### Setting the lattice parameter c of Ga2AsP (P3m1) by variation of share of Ga replaced by Al

Target: lattice parameter c of Ga2AsP (P3m1) equal to 6.5299 Å, within 0.0010 Å. The share of Ga replaced by Al needed is found from PBE calculations in the unnamed plane-wave code. No settings other than 0, 33.3, 50, 83.3 and 100 % can be run.

The search begins at 83.3 %, which gives 6.5171 Å. Too low, but one run does not show which way to go. At 50 %, 6.5264 Å is obtained. The last two runs, joined by a straight line, put the target near 37 %. At 33.3 %, the nearest available setting, 6.5296 Å is obtained. The target of 6.5299 Å is met at 33.3 % (6.5296 Å). Total: three runs.